# Adjusting biaxial strain in the (001) plane to reach a set volume per atom for CaMgSi2O6 (C2/c)

The biaxial strain in the (001) plane is sought at which CaMgSi2O6 (C2/c) has a volume per atom of 11.61 Å³ (tolerance 0.04 Å³). Runs are done with rigid-ion Morse in LAMMPS. No settings other than -2, -1, 0, +1 and +2 % can be run.

At 0 %, the first calculation yields 11.27 Å³. The result so far is too low, and stretching a crystal usually gives it more volume. On that basis the search continues with +1 %, which returns 11.45 Å³.

By a linear estimate the target lies at about +1.9 %. The nearest setting, +2 %, is run next and gives 11.63 Å³. That meets the target of 11.61 Å³ within the set tolerance, so no further runs are needed.

All runs from this section are given below in order of execution.

| strain (%) | volume per atom (Å³) |
|---|---|
| 0 | 11.27 |
| 1 | 11.45 |
| 2 | 11.63 |